## A crystal with a chosen refractive index among crystals that contain nitrogen

Which of 11 crystals that contain nitrogen has a refractive index of 2.354, within 0.020? Each candidate is calculated in turn. The calculations use r2SCAN+D3(BJ) in the unnamed code. Before these calculations, the structures had been relaxed with r2SCAN.

The table below shows the band gap for each candidate. These values come from earlier calculations.

```
candidate  structure  band gap (eV)
SiGe3N4O2         P1            3.9
Ti2N2O        Cmc2_1            2.4
InAlN2            Cm            1.6
Si3GeN4O2         P1            4.9
TiGe3N4O2         P1            3.3
TiGeN2O           Cc            3.0
Si2N2O        Cmc2_1            5.6
SiGeN2O         P2_1            4.5
Ge2N2O        Cmc2_1            3.4
ScAl2GaN4         Pm            3.7
Si3N4         P6_3/m            5.0
```

Earlier results for crystals that contain nitrogen show a trend. Those with a larger band gap mostly have a lower refractive index. This guides the choice. The rule applies only to crystals that contain nitrogen.

1. The first candidate is TiGeN2O. Its refractive index comes out at 2.141.
2. The result is too low. Next comes InAlN2, with a smaller band gap of 1.6 eV. Its value is 2.359.

That is the crystal looked for. No further candidates are needed.